At what thickness of a film with (11-20) faces does the mean nearest-neighbour distance of ScAlN2 (R3m) reach 1.9249 Å, to within 0.0010 Å? We answer this with PBE calculations in VASP 6.6.1. Since calculations could be done at 6.6, 8.2, 9.8 and 11.5 Å only, the question must be answered among these values.

Starting at 8.2 Å, we find 1.9217 Å. The value is below the target. With only one point we cannot tell the direction, so we try 6.6 Å as well, which gives 1.9051 Å. The step was in the wrong direction. Turning back, we try 9.8 Å, which gives 1.9245 Å. Since this is within the tolerance of the target value, the search is complete after three runs.